## Which strain along [100] under uniaxial stress gives Sn2TeS (Cm) the volume per atom we want?

The task is to find the strain along [100] under uniaxial stress at which Sn2TeS (Cm) has a volume per atom of 26.75 Å³, within 0.01 Å³. I use PBEsol in Quantum ESPRESSO for the calculations. For this exercise, runs are possible at -3, -2, -1 and 0 % only.

At 0 %, the first result is 27.02 Å³. With the value too high, I look at what we know: stretching a crystal usually gives it more volume. This points me to -1 %, and that run gives 26.92 Å³. I fit a straight line to the last two runs and read off about -2.7 %. The run at -3 %, the nearest available setting, gives 26.75 Å³. That is close enough to 26.75 Å³, and the search ends.